### Matching a required defect formation energy among point defects in crystals that contain oxygen

The task is to find, among 13 point defects in crystals that contain oxygen, one with a defect formation energy of 3.807 eV within 0.400 eV. Candidates are calculated one by one with r2SCAN in the unnamed code.

The table gives the maximum shift of a host atom of the candidates, known from earlier calculations.

```json
[
  {"candidate": "ZrHf3O8", "crystal structure": "Amm2", "defect": "O vacancy (site 4 of 6), cell of 23 atoms", "max. shift of a host atom (Å)": 0.1},
  {"candidate": "La3NbO7", "crystal structure": "Cmcm", "defect": "Nb vacancy, cell of 43 atoms", "max. shift of a host atom (Å)": 0.3},
  {"candidate": "K2TaNbO6", "crystal structure": "Cm", "defect": "O vacancy (site 2 of 4), cell of 29 atoms", "max. shift of a host atom (Å)": 0.1},
  {"candidate": "Ba2ZrSnO6", "crystal structure": "P4/mmm", "defect": "O vacancy (next to 2 Zr), cell of 29 atoms", "max. shift of a host atom (Å)": 0.0},
  {"candidate": "Ba3Sn2PbO9", "crystal structure": "P-3m1", "defect": "Ba vacancy (site 2 of 2), cell of 29 atoms", "max. shift of a host atom (Å)": 0.1},
  {"candidate": "SiGeO4", "crystal structure": "I4_1md", "defect": "H interstitial, cell of 49 atoms", "max. shift of a host atom (Å)": 0.2},
  {"candidate": "ThZrTiO6", "crystal structure": "Cm", "defect": "Ti-on-Th antisite, cell of 36 atoms", "max. shift of a host atom (Å)": 0.5},
  {"candidate": "Li3AlGa2O6", "crystal structure": "Cm", "defect": "O vacancy (site 2 of 4), cell of 35 atoms", "max. shift of a host atom (Å)": 0.4},
  {"candidate": "CdSbO3", "crystal structure": "R3", "defect": "F interstitial, cell of 31 atoms", "max. shift of a host atom (Å)": 0.4},
  {"candidate": "Pb2TeO5", "crystal structure": "C2/m", "defect": "Te-on-Pb antisite (site 2 of 2), cell of 32 atoms", "max. shift of a host atom (Å)": 1.1},
  {"candidate": "Ba2TiRuO6", "crystal structure": "P4/mmm", "defect": "Ru-on-Ti antisite, cell of 40 atoms", "max. shift of a host atom (Å)": 0.0},
  {"candidate": "LuScB2O6", "crystal structure": "R-3", "defect": "O vacancy, cell of 39 atoms", "max. shift of a host atom (Å)": 0.2},
  {"candidate": "Ba2NbGaO6", "crystal structure": "P4/mmm", "defect": "O vacancy (next to 2 Ga), cell of 29 atoms", "max. shift of a host atom (Å)": 0.1}
]
```

For point defects in crystals that contain oxygen, earlier results link a larger maximum shift of a host atom to a lower defect formation energy in most cases. The choice of the next candidate follows this trend.

The calculation for the O vacancy in Ba2ZrSnO6 comes first and yields 7.066 eV.

The result is too high. A crystal with a larger maximum shift of a host atom follows, the H interstitial in SiGeO4 at 0.2 Å, and gives 3.606 eV.

Its result meets the target of 3.807 eV within the tolerance, and the search among the crystals ends.